**Which pressure brings ScZnAlC2 (P-4m2) to the set lattice parameter c**

This search looks for the pressure that brings the lattice parameter c of ScZnAlC2 (P-4m2) to 4.922 Å, within 0.004 Å, using PBE in VASP. Runs are possible only at 0, 1.5, 3, 4.5 and 6 GPa.

First run at 0 GPa gives 4.988 Å. Next run: 1.5 GPa, chosen because the value is too high and pressure usually shortens the lattice parameters. It gives 4.965 Å.

Following a straight line through the last two runs, about 4.3 GPa should hit the target. At 4.5 GPa, the nearest setting available, the result is 4.922 Å. Target reached within the tolerance after three runs, so no further runs are needed.

Full run list, in order:

```
pressure (GPa)  c (Å)
0               4.988
1.5             4.965
4.5             4.922
```